### Screening films with (001) faces that contain chlorine for a target ionisation energy

The task is to find, among 12 films with (001) faces that contain chlorine, a crystal whose ionisation energy is 5.97 eV within 0.08 eV. We use r2SCAN in VASP and calculate one candidate after the other. Earlier calculations give the mean nearest-neighbour distance of each candidate, listed in the table below.

| candidate | crystal structure | film | mean nearest-neighbour distance (Å) |
|---|---|---|---|
| CdCl2(001) | Pnnm | 7.8 Å | 2.5233 |
| AgCl(001) | rock salt | 5.4 Å | 2.7104 |
| CaCl2(001) | Pnnm | 8.2 Å | 2.6459 |
| NaCl(001) | rock salt | 14.0 Å | 2.7721 |
| Na2AgCl3(001) | – | 8 Å, Na at the surface | 2.7172 |
| CsCl(001) | rock salt | 3.5 Å | 3.5026 |
| CsClO4(001) | F-43m | 12.1 Å | 1.7561 |
| Rb2CuBr2Cl2(001) | Cmce | 7.1 Å | 2.6061 |
| TlCl(001) | rock salt | 19.0 Å | 2.9955 |
| BaCl2(001) | Pnma | 9.4 Å | 3.0570 |
| InCl(001) | Cmcm | 6.7 Å | 2.7787 |
| CsAgCl2(001) | Cmcm | 11.1 Å | 2.7925 |

Earlier results tell us something useful here: among films with (001) faces that contain chlorine, the ionisation energy is mostly lower when the mean nearest-neighbour distance is larger. The choice of candidates follows this trend.

We start with CdCl2(001). Its ionisation energy is 8.09 eV. Too high. Next is CsCl(001), whose mean nearest-neighbour distance is larger, at 3.5026 Å. Its result is 5.92 eV. That is close enough to the target of 5.97 eV, so the search ends with this crystal after two runs.